# Adjusting biaxial strain in the (0001) plane to reach a target band gap for MoSe2 (P6_3/mmc)

Search over biaxial strain in the (0001) plane for MoSe2 (P6_3/mmc): the band gap should come to 0.889 eV within 0.006 eV. Calculations: r2SCAN+rVV10, VASP. Before the calculations, each structure was relaxed using PBE+D3(BJ). Calculations can be done at -2, -1, 0, +1 and +2 % only.

First run at 0 %: 0.824 eV.

Too low. One run does not show which way to go, so a second run is made at -2 %: 0.892 eV. This meets the target within the tolerance, and no further runs are needed.